## Finding a target band gap among crystals that contain nitrogen

The question here was which of the 14 crystals that contain nitrogen reaches a band gap of 4.1 eV to within 0.2 eV. I used vdW-DF-C09 in SIESTA and calculated the candidates one after the other. For every candidate the mean atomic mass was known beforehand, as shown in the table.

| candidate | structure | mean atomic mass (u) |
|---|---|---|
| BN | P-6m2 | 12.4 |
| HfGe5N8 | Pm | 46.7 |
| Al3PN2 | P3m1 | 23.3 |
| Al2GaInN4 | Pmm2 | 36.8 |
| Ta3NbN4O4 | Cm | 63.0 |
| InAlN2 | P-4m2 | 42.5 |
| HfWN | Cm | 125.4 |
| TaNbN2 | P3m1 | 75.5 |
| Si3N4 | P31c | 20.0 |
| ZrNb7N8 | Pmmm | 53.4 |
| AlBN2 | R3m | 16.5 |
| ScBN2 | R3m | 20.9 |
| SrLi4Pb3N4 | I-42m | 66.1 |
| Ta5MoN6 | P-6m2 | 90.4 |

I chose the next candidate based on earlier results for crystals that contain nitrogen, where a higher mean atomic mass usually comes with a smaller band gap. For AlBN2, the first candidate, I got a band gap of 3.1 eV. The value was too low. I therefore picked BN, with a lower mean atomic mass of 12.4 u, and got 4.1 eV. So this is the crystal I was searching for, and I stopped at this point.